Goal: find among 9 crystals that contain bismuth a crystal whose maximum zone-centre phonon frequency without LO shift is 272.75 cm⁻¹, within 30.00 cm⁻¹. Each candidate was calculated separately with r2SCAN in the unnamed plane-wave code. Earlier calculations had given the mean nearest-neighbour distance for every candidate, as shown in the following table.

```
candidate      structure  mean nearest-neighbour distance (Å)
BaCdBiF           P4/nmm                                 2.85
TaGaCd2Bi4          Pmm2                                 2.77
Mg3BiSb             P3m1                                 2.91
NaZr2BiO6             R3                                 2.12
VFeBi       half-Heusler                                 2.55
ScAl2BiO6          I-42m                                 1.96
Cd2Bi             P6/mmm                                 3.05
LuPtBi      half-Heusler                                 2.87
Sr2TaBiO6           Pmm2                                 2.09
```

Earlier results for crystals that contain bismuth showed that those with a larger mean nearest-neighbour distance mostly have a lower maximum zone-centre phonon frequency without LO shift. This guided the choice of candidates.

The search began with TaGaCd2Bi4. Its maximum zone-centre phonon frequency without LO shift was 178.71 cm⁻¹.

Too low. The next candidate, VFeBi, had a smaller mean nearest-neighbour distance of 2.55 Å and came out at 252.46 cm⁻¹.

The result was within the tolerance, and the search ended with this crystal.